# Finding the share of Ge replaced by Si at which GeSn (R3m) reaches a wanted lattice parameter c

At which share of Ge replaced by Si does the lattice parameter c of GeSn (R3m) reach 52.710 Å, within 0.050 Å? We answer this with PBEsol calculations in the unnamed plane-wave code. Runs can be performed at 0, 40, 60, 80 and 100 %, but not at any intermediate setting.

At 40 %, the first result is 53.267 Å. The value is above the target. A second run at 0 % is needed to find the direction, and gives 53.676 Å. Drawing a straight line through the latest two points puts the target near 94 %. At 100 %, the closest setting, the result is 52.729 Å. This lies within the tolerance, which completes the search.

The runs are gathered in the table that follows, in the order they were performed.

\begin{tabular}{lr}
\hline
share replaced (\%) & c (Å) \\
\hline
40 & 53.267 \\
0 & 53.676 \\
100 & 52.729 \\
\hline
\end{tabular}